## Matching a target density of states near the Fermi level within a set of films with (001) faces

The goal is a density of states near the Fermi level of 0.58 states/eV per atom, within 0.02 states/eV per atom, among 15 films with (001) faces. The candidates are calculated one by one with PBE in Quantum ESPRESSO. The table below collects the mean nearest-neighbour distance for every candidate, taken from earlier calculations.

```
candidate      crystal structure                     film  mean nearest-neighbour distance (Å)
Ta2NbGe6(001)               C222                   20.5 Å                                 2.64
ZrN(001)               rock salt                    6.9 Å                                 2.23
GaW4S8(001)                F-43m                    9.8 Å                                 2.34
CuAuSn(001)               I4/mmm                   13.0 Å                                 2.75
ZrTe(001)                   Pnma                   14.1 Å                                 2.89
Rh3SiGe2(001)                  –  10 Å, Si at the surface                                 2.41
FeWMo(001)                     –   13 Å, W at the surface                                 2.59
ZrHf2CN2(001)             I4/mmm                   13.9 Å                                 2.25
TaC(001)                       –  11 Å, Ta at the surface                                 2.19
Ge3Se2O4(001)                  –   9 Å, Se at the surface                                 1.97
RhSe2(001)                  Pa-3                   12.2 Å                                 2.48
HfVGa(001)                     –   7 Å, Ga at the surface                                 2.66
Al2Ni(001)                  Immm                    8.0 Å                                 2.57
PdSe2(001)                  Pa-3                   12.5 Å                                 2.48
PtGe(001)                   Pnma                    9.3 Å                                 2.51
```

To pick candidates, we rely on what earlier results for films with (001) faces show: those with a larger mean nearest-neighbour distance mostly also have a higher density of states near the Fermi level. For GaW4S8(001), the first candidate, the calculation yields 0.36 states/eV per atom. Because the result is too low, we choose Ta2NbGe6(001) next, whose mean nearest-neighbour distance of 2.64 Å is larger. Its value is 0.57 states/eV per atom. That does it: Ta2NbGe6(001) comes out at 0.57 states/eV per atom, within the tolerance of the target, after two runs altogether.